## Search over biaxial strain in the (0001) plane for a target minimum optical phonon frequency of ZrNbN2 (P-6m2)

Target: minimum optical phonon frequency of ZrNbN2 (P-6m2) equal to 136 cm⁻¹ (tolerance 2 cm⁻¹). Varied: biaxial strain in the (0001) plane. Method: PBE, the unnamed code. The permitted settings are -3, -1.5, 0, +1.5 and +3 %. No other values can be requested.

A first calculation at 0 % gives 155 cm⁻¹. Above target, direction unknown. Next run at +3 %: 137 cm⁻¹. This is within the tolerance, and the search ends.